# Searching crystals of space group C2/m for a chosen mean nearest-neighbour distance

This search runs through 10 crystals of space group C2/m, one PBEsol calculation in VASP at a time, until a mean nearest-neighbour distance of 2.56 Å, within 0.02 Å, turns up.

The mean atomic mass of every candidate is already known, as the table below lists.

```
candidate	mean atomic mass (u)
LiZr2SbO6	40.71
ZrTi3N4	36.36
ZrHfSi2Ge4O16	36.35
NbInO4	45.29
TaNb2C3	67.13
Nb3WO8	49.21
Nb8Ag2O21	41.77
Fe2Ni5	57.88
Cu5Au2	101.67
LiLa4GaO8	54.31
```

Earlier data on crystals of space group C2/m suggest that the mean atomic mass and the mean nearest-neighbour distance rise together: a higher mean atomic mass mostly comes with a larger mean nearest-neighbour distance. The choice of candidates follows this. The first candidate is LiZr2SbO6, and its mean nearest-neighbour distance comes out at 2.01 Å. To raise the value, we try Cu5Au2, with a mean atomic mass of 101.67 u, which is higher. It returns 2.55 Å. This crystal fits the target, and the search finishes after two runs.